**Step by step: screening films with (001) faces that contain iron for their net spin moment per atom**

Here we search 13 films with (001) faces that contain iron for one with a net spin moment per atom of 2.7 μB, with a tolerance of 0.1 μB. Each step is a PBEsol calculation in FLEUR for a single candidate. The structures used here were relaxed beforehand with PBE, another method. The following table collects the density of states near the Fermi level of each candidate from earlier calculations.

| candidate | crystal structure | film | DOS within 0.2 eV of the Fermi level (states/eV per atom) |
|---|---|---|---|
| Fe2Ni3(001) | – | 13 Å, Ni at the surface | 0.98 |
| FeReMo(001) | – | 13 Å, Re at the surface | 1.01 |
| Fe5Ru2(001) | – | 10 Å, Ru at the surface | 1.00 |
| FeWMo(001) | – | 13 Å, W at the surface | 0.87 |
| Fe2Co3(001) | I4/mmm | 14.2 Å | 0.70 |
| FeNiCu3(001) | – | 11 Å, Fe at the surface | 0.74 |
| Fe2Ni(001) | I4/mmm | 5.5 Å | 1.06 |
| Fe(001) | bcc | 5.7 Å | 1.42 |
| Fe5Co2(001) | – | 10 Å, Co at the surface | 1.00 |
| Mn2Fe5(001) | – | 10 Å, Mn at the surface | 1.06 |
| Mn2Fe3(001) | – | 7 Å, Mn at the surface | 1.07 |
| FeRh2(001) | – | 12 Å, Fe at the surface | 1.55 |
| FeMo2(001) | – | 13 Å, Mo at the surface | 0.91 |

Among films with (001) faces that contain iron, earlier results show that the net spin moment per atom is mostly larger when the density of states near the Fermi level is higher. This guides our choice of candidate.

To begin, we take FeNiCu3(001), which gives 0.7 μB. Too low. The next candidate should have a higher density of states near the Fermi level, so we take Fe(001), at 1.42 states/eV per atom, and get 2.7 μB. This lies within the tolerance, so the search ends with this crystal.